# Searching among crystals that contain zinc for a prescribed shear modulus

Which of 10 crystals that contain zinc has a shear modulus of 22.6 GPa, within 0.7 GPa, is examined here with PBEsol+D3(BJ) in SIESTA, the shear modulus being calculated for one candidate at a time.

For each candidate, the formation energy obtained in earlier calculations is given in the table below.

\begin{tabular}{lrr}
\hline
candidate & structure & formation energy (eV/atom) \\
\hline
Zn4Te3Se & P-43m & -0.22 \\
Zn2PBr & P3m1 & -0.25 \\
ZnSnO3 & R32 & -1.65 \\
Zn4Te2SeS & P-42m & -0.35 \\
Zn4SeS3 & P-43m & -0.71 \\
CdZnS2 & P-4m2 & -0.75 \\
Zn2HgTe2Se & I-4m2 & -0.18 \\
MgZnSe2 & P3m1 & -0.84 \\
Zn4CdSe3S2 & I-4m2 & -0.59 \\
Zn4TeSeS2 & P-42m & -0.51 \\
\hline
\end{tabular}

Earlier results indicate that, within crystals that contain zinc, the shear modulus mostly falls as the formation energy rises: those with a higher formation energy have a lower shear modulus. The search was directed on this basis.

A value of 16.5 GPa is found for the first candidate, Zn2HgTe2Se. The value is too low, and Zn4Te2SeS, having a lower formation energy of −0.35 eV/atom, is therefore examined. It gives 22.9 GPa. This crystal is therefore the one that was sought, and the search was concluded after two runs.